At which strain along [110] under uniaxial stress does the mean nearest-neighbour distance of Ba2ZrTiO6 (Fm-3m) reach 2.141 Å, within 0.001 Å? Calculations with LDA in Quantum ESPRESSO answer this. Only the settings -1.5, -1, -0.5 and 0 % are available for calculation.

Starting at 0 %, we get 2.154 Å. So far the result is too high, and physics points the way: stretching a crystal usually moves its atoms apart. The search therefore tries -1 % and obtains 2.145 Å. A linear estimate places the target around -1.44 %. We take the nearest setting, -1.5 %, and obtain 2.141 Å. The value falls inside the tolerance around the target, which ends the search after three runs.